The question here is which of 13 films with (110) faces has an ionisation energy of 5.29 eV, within 0.10 eV. The ionisation energy is calculated with HSE06@PBE in GPAW 26.7.0, one candidate at a time. The crystal structures were relaxed beforehand with a different method, r2SCAN.

For each candidate, the band gap from earlier calculations is as follows.

```
candidate	crystal structure	film	band gap (eV)
Nb2O5(110)	C2/m	7.3 Å	4.59
GaP(110)	zinc blende	5.8 Å	1.10
MgSe(110)	zinc blende	16.8 Å	3.66
SiGeO4(110)	I4_1md	8.6 Å	4.96
AlAs(110)	zinc blende	6.1 Å	0.98
InAgS2(110)	I-42d	4.2 Å	3.09
CsTlICl(110)	P4mm	13.7 Å	3.69
Cs2SnCl6(110)	Fm-3m	3.7 Å	4.52
HfO2(110)	I4_1/amd	8.4 Å	5.48
SiGe(110)	zinc blende	11.7 Å, H-capped	1.57
Li2SiO3(110)	Cmc2_1	14.0 Å	5.84
SiGe2Sn(110)	I-42d	4.2 Å, H-capped	2.56
BN(110)	zinc blende	15.3 Å	4.00
```

The choice is guided by what earlier results show for films with (110) faces: where the band gap is larger, the ionisation energy is mostly higher as well.

For the first candidate, Nb2O5(110), the ionisation energy comes out as 7.95 eV.

The value is too high, which points to a smaller band gap. The next choice, SiGe(110) at 1.57 eV, yields 4.77 eV.

Drawing a straight line through the last two results, we expect the target near a band gap of 2.06 eV. SiGe2Sn(110), with 2.56 eV, is the nearest remaining candidate and gives 5.28 eV.

This is the crystal we were looking for, and the search ends here.